In this exercise, the uniaxial strain along z is varied until the pressure of Ru (hcp) lies within 0.6 GPa of -4.9 GPa. The pressure is calculated with PBE in the unnamed plane-wave code. The settings that can be run are -3, -2.5, -2, -1.5, -1, -0.5, +0.5, +1, +1.5, +2, +2.5 and +3 %, and nothing in between.

At -3 %, the first run gives 11.0 GPa. So far the result is too high, and it is known that stretching a crystal lowers the pressure in it. The search therefore continues with -2 % and obtains 7.1 GPa. Next, a linear estimate from the last two runs gives about +1.08 %, so the run is made at +1 %. It gives -3.1 GPa. Drawing a straight line through the last two results gives an estimate of about +1.53 %. We run at +1.5 %, the nearest available setting, and get -4.6 GPa. Since this is within the tolerance, no further runs are needed. In total the search took four runs.